For ZnSiN2 (R3m), the biaxial strain in the (0001) plane is sought at which the in-plane stress equals -6.43 GPa to within 0.60 GPa. The in-plane stress is calculated with SevenNet-l3i5+D3(BJ) using SevenNet 0.13.0. Only the settings -1.5, -0.75, +0.75 and +1.5 % were available for the calculations.

Starting at +0.75 %, the calculation yielded 3.02 GPa. Since the value so far is too high and more stretching needs more tensile stress, the search continued with -0.75 %. This run gave -3.11 GPa. According to a linear estimate based on the last two runs, the target lies at about -1.56 %. The nearest possible setting is -1.5 %, and it gave -6.29 GPa. The target is thus met within the tolerance, and the search concludes.